Here the task was to find, among 10 crystals of space group I4_1/amd, a crystal with a formation energy of -1.69 eV/atom (tolerance 0.10 eV/atom). We worked through them one by one with r2SCAN calculations in VASP 6.6.1.

The table below gave the mean nearest-neighbour distance for every candidate, taken from earlier calculations.

| candidate | mean nearest-neighbour distance (Å) |
|---|---|
| VWSi4 | 2.5721 |
| ZrO2 | 2.0737 |
| ZrS2 | 2.5430 |
| TiO2 | 1.9375 |
| ScAsO4 | 1.7689 |
| LiBiTe2 | 3.1010 |
| MgHfN2 | 2.1895 |
| CaO2 | 2.0308 |
| BaCu2O2 | 1.9921 |
| TaBiO4 | 1.9398 |

The choice was guided by earlier results for crystals of space group I4_1/amd, where those with a larger mean nearest-neighbour distance mostly also had a higher formation energy.

The first candidate was LiBiTe2, and its formation energy came out as -0.57 eV/atom. With the result above the target, we chose VWSi4, which had a smaller mean nearest-neighbour distance at 2.5721 Å, and got -0.36 eV/atom. Against the rule, VWSi4 ended up further from the target, a reminder that mean nearest-neighbour distance was not everything. We carried on. Since the result was above the target, we moved to a smaller mean nearest-neighbour distance and took ZrO2 (2.0737 Å), which gave -3.76 eV/atom. It was too low, so we went for a crystal with a larger mean nearest-neighbour distance. That was ZrS2, at 2.5430 Å, and it came out at -1.71 eV/atom. So this was the crystal we had been looking for.